Search over strain along a shortest lattice vector under uniaxial stress for a target band gap in GeBiSbTe4 (single layer)

At which strain along a shortest lattice vector under uniaxial stress does the band gap of GeBiSbTe4 (single layer) come to 0.27 eV, within 0.01 eV? This is determined by calculations with LDA in GPAW. Prior to these calculations, all structures had been relaxed with PBEsol. No settings other than -1.5, 0, +1.5 and +3 % can be run.

At 0 %, the first calculation yields 0.36 eV. Since the value is too high and one run does not show the trend, the next run is at −1.5 %. Result: 0.38 eV.

The last step went the wrong way. The next run is on the other side, at +3 %, and gives 0.18 eV. By a linear estimate the target lies at about +1.0 %. The nearest setting, +1.5 %, is run next and gives 0.27 eV. This agrees with the target within tolerance, which ends the search.